### Search among point defects in crystals that contain indium for a target defect formation energy

We searched 9 point defects in crystals that contain indium for one with a defect formation energy of 2.46 eV (within 0.09 eV). Candidates were calculated one after another with PET-MAD-S 1.6 in UPET 0.3.1. From earlier calculations we had the following values of maximum shift of a host atom for the candidates.

```
candidate,crystal structure,defect,max. shift of a host atom (Å)
Ga3InAsP3,Cm,"In interstitial, cell of 33 atoms",1.55
Ga2InBi3,P3m1,"Bi vacancy (next to 3 Ga and 1 In), cell of 23 atoms",3.25
GaIn3Pt2,P-4m2,"In vacancy (site 2 of 3), cell of 23 atoms",0.13
Ta6In5,P6_3/mmc,"In vacancy (next to 2 In and 6 Ta), cell of 43 atoms",0.19
Ga3In2Sb5,C2,"In vacancy, cell of 29 atoms",0.42
In2CuAgS4,P-4m2,"In-on-Cu antisite, cell of 32 atoms",0.19
In4As3P,Pmm2,"In interstitial, cell of 33 atoms",0.24
GaIn2Te3,P-3m1,"Te-on-In antisite, cell of 24 atoms",0.08
YSc6InN8,Cmmm,"N vacancy (next to 1 In and 5 Sc), cell of 31 atoms",0.33
```

Earlier results had shown that, for point defects in crystals that contain indium, the maximum shift of a host atom and defect formation energy mostly rise together, a larger maximum shift of a host atom going with a higher defect formation energy. This informed the choice.

The first candidate was the In-on-Cu antisite in In2CuAgS4, and its defect formation energy came out as 1.37 eV.

The result fell short of the target, so we went to the In interstitial in Ga3InAsP3, whose maximum shift of a host atom of 1.55 Å is larger. It gave 3.98 eV.

Joining the last two results by a straight line gave a maximum shift of a host atom of about 0.76 Å. We took the In vacancy in Ga3In2Sb5, the nearest remaining candidate at 0.42 Å, and got 2.49 eV.

This crystal met 2.46 eV, which ended the search after three runs.